# Searching among point defects in crystals that contain aluminium for a chosen substitution energy

Our question is which of 12 point defects in crystals that contain aluminium has a substitution energy of -0.5 eV, allowing a tolerance of 0.1 eV. We calculate the substitution energy with PBEsol in VASP, one candidate after another.

Earlier calculations have already provided the change in volume per atom for every candidate, as shown in the table below.

\begin{tabular}{lrrr}
\hline
candidate & crystal structure & defect & change in volume (\%) \\
\hline
Al4AsP3 & R3m & Ge-doped, cell of 32 atoms & 0.18 \\
Al4Ag3 & I4/mmm & Cd-doped, cell of 35 atoms & 0.80 \\
NbAl2Ru & I-4m2 & Cu-doped, cell of 32 atoms & 0.15 \\
Ti2Al9W & P4/mmm & Si-doped, cell of 24 atoms & -0.78 \\
Al4CuRu & R-3m & In-doped, cell of 24 atoms & 1.54 \\
ZnAl2O4 & Cmcm & Cu-doped, cell of 42 atoms & 0.08 \\
Al2O3 & R-3c & Pt-doped, cell of 40 atoms & 2.59 \\
Cr2AlC & P6\_3/mmc & Ga-doped, cell of 32 atoms & -0.09 \\
AlGa2In2P5 & R3m & Ti-doped, cell of 30 atoms & -1.17 \\
Al4CuIr & I422 & Cd-doped, cell of 24 atoms & 1.40 \\
Hf8Al3Ge & P422 & Ga-doped, cell of 24 atoms & -0.35 \\
NaAlTeS & Pmm2 & Sb-doped, cell of 32 atoms & -0.19 \\
\hline
\end{tabular}

Earlier work on point defects in crystals that contain aluminium shows a trend that helps here, since a larger change in volume per atom tends to come with a higher substitution energy. Following this trend, we can pick the next candidate more sensibly.

To get started, we calculate Cu-doped NbAl2Ru and obtain 1.1 eV. To bring the value down toward the target, we pick a crystal with a smaller change in volume per atom, namely Ga-doped Hf8Al3Ge with -0.35 %. It yields -0.5 eV. So this is the crystal we were looking for, with a result close enough to -0.5 eV. The search took two runs.